# Screening of films with (001) faces that contain carbon by density of states near the Fermi level

The task is to find a crystal with a density of states near the Fermi level of 0.32 states/eV per atom, within 0.01 states/eV per atom, among 10 films with (001) faces that contain carbon. Calculations run one by one with PBE in Quantum ESPRESSO. Known mean nearest-neighbour distances from earlier calculations, listed by candidate:

```
candidate      crystal structure                     film  mean nearest-neighbour distance (Å)
Zr3Ta2C5(001)                  –  12 Å, Ta at the surface                                2.201
HfC(001)                       –  12 Å, Hf at the surface                                2.280
VC(001)                rock salt                    4.2 Å                                2.001
Zr3CN2(001)                 Immm                    9.9 Å                                2.238
Ta2MoC3(001)                   –  13 Å, Mo at the surface                                2.165
Zr2Hf3C5(001)                  –  12 Å, Zr at the surface                                2.291
ZrHf2C3(001)                Immm                   14.9 Å                                2.277
Hf3Ti2C5(001)                  –  12 Å, Ti at the surface                                2.202
HfTiC2(001)                    –   9 Å, Hf at the surface                                2.151
Ta2VC3(001)                 Immm                   14.0 Å                                2.135
```

Earlier results for films with (001) faces that contain carbon show a trend. Those with a larger mean nearest-neighbour distance mostly have a lower density of states near the Fermi level. This guides the choice of the next candidate. First: Zr3CN2(001). Result: 0.43 states/eV per atom. Too high. So the next pick has a larger mean nearest-neighbour distance. Zr2Hf3C5(001), with 2.291 Å, gives 0.15 states/eV per atom. Linear estimate from the last two results: mean nearest-neighbour distance of about 2.259 Å. Nearest remaining candidate: ZrHf2C3(001), 2.277 Å. Result: 0.32 states/eV per atom. The target was 0.32 states/eV per atom. This crystal meets it. No further candidates are needed.